## Finding the biaxial strain in the (0001) plane that gives Al2Ga (CdI2 type) the wanted volume per atom

The aim here is to find the biaxial strain in the (0001) plane at which Al2Ga (CdI2 type) has a volume per atom of 16.817 Å³, to within 0.030 Å³, using PET-OMat-S in UPET. The calculations are limited to a fixed set of settings, namely -2.4, -1.2, 0, +1.2 and +2.4 %.

The search begins at 0 %, with a result of 17.097 Å³. It is well established that stretching a crystal usually gives it more volume. With the current value too high, the sensible next choice is -1.2 %, and it yields 16.951 Å³. A straight line through the last two runs reaches the target at about -2.3 %. The nearest available setting is -2.4 %, which gives 16.824 Å³. With the result inside the tolerance around the target of 16.817 Å³, the search is complete.